## A search of titanium vacancies by defect formation energy

The question is which of 13 titanium vacancies has a defect formation energy of 3.552 eV, within 0.200 eV. I calculated the defect formation energy for one candidate at a time, with r2SCAN in the unnamed code.

Earlier calculations give the outward shift of the neighbours of each candidate. Here they are:

```json
[
  {"candidate": "Ti3WC2", "crystal structure": "Ima2", "defect": "Ti vacancy (site 2 of 2), cell of 23 atoms", "mean outward shift of neighbours (Å)": -0.001},
  {"candidate": "Ti3SeS5", "crystal structure": "–", "defect": "Ti vacancy (next to 6 S), sheet, cell of 26 atoms", "mean outward shift of neighbours (Å)": 0.311},
  {"candidate": "TiCoSi", "crystal structure": "P-62m", "defect": "Ti vacancy, cell of 26 atoms", "mean outward shift of neighbours (Å)": -0.034},
  {"candidate": "Ti4Si3Ge", "crystal structure": "P2/m", "defect": "Ti vacancy (site 1 of 2), cell of 31 atoms", "mean outward shift of neighbours (Å)": -0.070},
  {"candidate": "Ti5Ni4P4", "crystal structure": "I4/m", "defect": "Ti vacancy (4-fold site), cell of 25 atoms", "mean outward shift of neighbours (Å)": 0.013},
  {"candidate": "Ti", "crystal structure": "P6/mmm", "defect": "Ti vacancy (14-fold site), cell of 35 atoms", "mean outward shift of neighbours (Å)": 0.008},
  {"candidate": "TiVSi2", "crystal structure": "Pmmm", "defect": "Ti vacancy, cell of 31 atoms", "mean outward shift of neighbours (Å)": -0.077},
  {"candidate": "TiNbC2", "crystal structure": "P4/mmm", "defect": "Ti vacancy, cell of 31 atoms", "mean outward shift of neighbours (Å)": 0.088},
  {"candidate": "Ti2NbAl9", "crystal structure": "C2/m", "defect": "Ti vacancy, cell of 35 atoms", "mean outward shift of neighbours (Å)": -0.010},
  {"candidate": "Ti5SnN6", "crystal structure": "C2/m", "defect": "Ti vacancy (site 3 of 3), cell of 23 atoms", "mean outward shift of neighbours (Å)": 0.130},
  {"candidate": "TiPdGe", "crystal structure": "P-62m", "defect": "Ti vacancy, cell of 26 atoms", "mean outward shift of neighbours (Å)": 0.012},
  {"candidate": "Ti2VCN2", "crystal structure": "P3m1", "defect": "Ti vacancy (next to 6 N), cell of 23 atoms", "mean outward shift of neighbours (Å)": 0.068},
  {"candidate": "TiNbCN", "crystal structure": "C2/m", "defect": "Ti vacancy, cell of 31 atoms", "mean outward shift of neighbours (Å)": 0.083}
]
```

Earlier results for titanium vacancies show that those with a larger outward shift of the neighbours mostly have a higher defect formation energy. I used that to choose among the candidates.

The first candidate is the Ti vacancy in TiVSi2. Its defect formation energy comes out as 2.180 eV.

That is too low. So the next candidate has a larger outward shift of the neighbours: the Ti vacancy in Ti5Ni4P4, at 0.013 Å. It gives 3.210 eV.

Joining the last two results with a straight line, the target falls at an outward shift of the neighbours of about 0.043 Å. Of the remaining crystals, the Ti vacancy in Ti2VCN2 is closest, at 0.068 Å. It gives 3.608 eV.

So this is the crystal that meets 3.552 eV.